Setting the density of Sr2CuO3 (Immm) by adjusting the biaxial strain in the (001) plane

This section determines the biaxial strain in the (001) plane for which Sr2CuO3 (Immm) attains a density of 5.480 g/cm³, to within 0.009 g/cm³, using PBE calculations in VASP. Runs can be carried out only at -2.4, -1.6, -0.8 and 0 %, so the answer has to be found among these settings.

At 0 %, the first run gives a value of 5.308 g/cm³. Stretching a crystal usually lowers its density, as is known from physics. With the current value too low, this fixes the side on which the next setting lies, and -0.8 % was therefore run. Its result was 5.365 g/cm³. By a linear estimate from the two most recent runs, the target lies at about -2.41 %. The calculation at the nearest available setting, -2.4 %, gives 5.481 g/cm³. This is within the tolerance, and the search ends here after three runs.